The task is to find, among 14 crystals of space group Cm that contain carbon, one whose Debye temperature equals 381.38 K within 20.00 K. Calculations with PET-MAD-S 1.6 in UPET 0.3.1 are done one candidate at a time. The volume per atom of each candidate is known from earlier calculations. The values are listed below.

| candidate | volume per atom (Å³) |
|---|---|
| Si5PbC6 | 11.5 |
| Si7Ge2Sn3C2 | 19.9 |
| TaW3C2N2 | 10.5 |
| HfTa2NbC4 | 11.4 |
| TiTaCN | 10.4 |
| Si7C5 | 12.0 |
| Si4Ge4SnC | 19.8 |
| Ge3C | 16.9 |
| TaNb2W3C5 | 11.4 |
| Si4GeC5 | 10.7 |
| Zr3HfSi4C8 | 12.8 |
| GePb2C | 24.5 |
| ZrHf3Si4C8 | 12.7 |
| Zr5HfCN5 | 12.2 |

For crystals of space group Cm that contain carbon, earlier results indicate that the volume per atom and the Debye temperature tend to move in opposite directions. This informs which candidate to try.

First, Si5PbC6 is calculated. Its Debye temperature is 782.74 K. The result lies above the target. We therefore turn to a crystal with a larger volume per atom: Si7Ge2Sn3C2, at 19.9 Å³. Its value is 415.12 K. Too high. We move to a larger volume per atom and select GePb2C, with 24.5 Å³. There the value is 206.91 K. This search closes without a result after three runs. Its guiding rule and the values found so far point to a volume per atom above 19.9 Å³ and below 24.5 Å³. No candidate left untried lies in that window. The best approach was 415.12 K, for Si7Ge2Sn3C2.